## Finding the right strain along [0001] under uniaxial stress for a chosen minimum direct gap in ZnSiS3 (R3c)

The goal is a minimum direct gap of 0.53 eV for ZnSiS3 (R3c), give or take 0.01 eV. The question is what strain along [0001] under uniaxial stress gets there. We use PBE calculations in GPAW to find out. Runs were possible at a fixed set of settings only. These were -1, 0, +1 and +2 %.

A first calculation at 0 % gives 0.44 eV. The result is below the target. We need a second point to learn the direction. At +2 %, we get 0.26 eV. Fitting a straight line to the last two runs gives about -1.0 %. So the next run is at -1 %. It gives 0.53 eV. The target is reached, and the search ends after three runs.

The table below lists every run described above, in the order they were made.

```
strain (%)  minimum direct gap (eV)
0                              0.44
2                              0.26
-1                             0.53
```